The biaxial strain in the (0001) plane at which the volume per atom of InAlSb2 (P3m1) reaches 31.882 Å³ within 0.030 Å³ is sought. It is determined by PBEsol calculations with VASP. Calculations can be carried out only at -1.5, -1, -0.5 and 0 %.

A first run is made at -0.5 %, giving 31.662 Å³. It is known that stretching a crystal usually gives it more volume. With the current value too low, 0 % was therefore chosen next, and 31.885 Å³ was obtained. With this, 31.882 Å³ is matched within the tolerance after two runs, and the search is closed. From interpolation between the runs, about -0.007 % would give exactly 31.882 Å³.